Matching of a target surface energy within a set of films with (111) faces

Among 13 films with (111) faces, the one with a surface energy of 1.008 J/m², within 0.060 J/m², is sought. The surface energy is calculated for one candidate at a time with PBEsol in the unnamed plane-wave code.

For each candidate, the mean nearest-neighbour distance has been obtained in earlier calculations. These values are collected in the table below.

```
candidate      crystal structure    film  mean nearest-neighbour distance (Å)
TiGa3(111)            Cu3Au type   4.5 Å                               2.6700
Cu2O(111)                  Pn-3m   4.9 Å                               1.8187
ThTl3(111)            Cu3Au type  11.0 Å                               3.2514
NaPb3(111)            Cu3Au type  16.8 Å                               3.3212
CoPt3(111)            Cu3Au type   8.8 Å                               2.6508
PdTe2(111)                  Pa-3  11.4 Å                               2.6566
Ag(111)                      fcc  21.1 Å                               2.8617
YSn3(111)             Cu3Au type  10.7 Å                               3.1426
Rb2OsBr6(111)              Fm-3m   6.0 Å                               2.7018
W(111)                       bcc   5.5 Å                               2.5356
AuSn2(111)              fluorite   7.7 Å                               2.8462
Ag2O(111)                  Pn-3m   8.1 Å                               2.0448
Sn(111)                      fcc  13.9 Å                               3.2264
```

Among films with (111) faces, earlier results indicate that the surface energy is mostly lower where the mean nearest-neighbour distance is larger. This trend was used in selecting candidates.

The calculation for W(111), chosen as the first candidate, gives 3.896 J/m².

As the value exceeds the target, a candidate with a larger mean nearest-neighbour distance is chosen, namely ThTl3(111) (3.2514 Å), which yields 0.775 J/m².

Based on a straight line through the last two values, the target lies at a mean nearest-neighbour distance of approximately 3.1980 Å. The closest candidate not yet calculated is Sn(111), at 3.2264 Å, and its result is 0.383 J/m².

The result for Sn(111) departs from the target despite the rule of thumb. Since the mean nearest-neighbour distance is evidently not all that matters, the search is continued with the remaining candidates. A crystal with a smaller mean nearest-neighbour distance is required because the result lies below the target. Ag(111), with a mean nearest-neighbour distance of 2.8617 Å, is calculated next and gives 1.027 J/m².

This is within the tolerance of the target, 1.008 J/m², and this crystal is therefore identified as the one sought. The search ended after four runs.